Among 12 crystals of space group P3m1 that contain oxygen, I wanted to find one with a formation energy of -0.527 eV/atom, allowing 0.080 eV/atom. Rather than calculating all of them, I computed the formation energy with PBE in the unnamed plane-wave code for one candidate after another. The table below gives the mean nearest-neighbour distance for each candidate, as obtained in earlier calculations.

```
candidate   mean nearest-neighbour distance (Å)
CaTiSeO2                                 2.1644
ZnGeO2                                   1.9870
CaTiSO2                                  2.1354
MgCd2SnO4                                2.1544
MgCd2GeO4                                2.0545
Mg3CdO4                                  2.0127
CdCu3O4                                  1.9846
LaY2AlO6                                 2.1951
LiGaInCuO4                               1.8901
CaTiTeO2                                 2.2195
FeCuSO                                   2.0824
MgZn4CuO6                                1.9868
```

Among crystals of space group P3m1 that contain oxygen, a larger mean nearest-neighbour distance has mostly gone together with a lower formation energy in earlier results, and I let this guide my choice.

The first candidate is CaTiTeO2, with a formation energy of -2.255 eV/atom.

Since the value falls short of the target, the next candidate should have a smaller mean nearest-neighbour distance. I chose Mg3CdO4 (2.0127 Å) and obtained -2.182 eV/atom.

As the value is too low, I went on to CdCu3O4, whose mean nearest-neighbour distance of 1.9846 Å is smaller. The calculation gives -0.492 eV/atom.

That matches the target of -0.527 eV/atom, and the search among the crystals is complete.